Among crystals of four elements, one with the right effective hole mass

The search covers 10 crystals of four elements, looking for one with an effective hole mass of 0.264 mₑ, within 0.060 mₑ. Each candidate is calculated separately with PBE in GPAW. Earlier calculations give the minimum direct gap of each candidate, as listed below.

| candidate | minimum direct gap (eV) |
|---|---|
| SiGeSnS6 (Cc) | 1.86 |
| Ge2CSO (Cc) | 1.57 |
| Na2TaNbO6 (P4/m) | 2.23 |
| Mg3CdSe2S2 (P3m1) | 2.06 |
| KNaH2Se2 (Pm) | 2.28 |
| Cs2SnPbCl6 (P4/mmm) | 1.41 |
| NaBiSeS (I4_1md) | 0.83 |
| ZnAl6SnN8 (Pm) | 2.24 |
| ZnCd3Se2S2 (Pm) | 0.62 |
| AlGaSbAs (Cm) | 0.36 |

The search is guided by earlier results for crystals of four elements, in which a larger minimum direct gap usually came with a larger effective hole mass.

1. First up is Mg3CdSe2S2, which gives 0.572 mₑ.
2. Since the result is too high, the search turns to Ge2CSO, whose minimum direct gap is smaller at 1.57 eV. Its result is 1.686 mₑ.
3. Against the rule of thumb, Ge2CSO takes us further from the target. The minimum direct gap is evidently not the only thing that counts, and the search continues. Since the result is too high, the search turns to AlGaSbAs, whose minimum direct gap is smaller at 0.36 eV. Its result is 0.092 mₑ.
4. The last two results, taken along a straight line, suggest a minimum direct gap of about 0.49 eV. Among the remaining candidates, ZnCd3Se2S2 with 0.62 eV lies closest. Its result is 0.226 mₑ.

That is close enough to the target to end the search, after four runs, with this crystal.